For NbRuN2 (P3m1), the pressure required to bring the density to 7.41 g/cm³, within 0.01 g/cm³, was established by a series of PBE calculations with VASP. The search is limited to the values 0, 3, 6 and 9 GPa, at which calculations can be performed.

At 0 GPa, a value of 7.31 g/cm³ was obtained.

The value obtained so far was too low. Since pressure raises the density, the search moved to 3 GPa, which gave 7.41 g/cm³.

The deviation from the target of 7.41 g/cm³ is smaller than the tolerance, and the search was stopped at this point.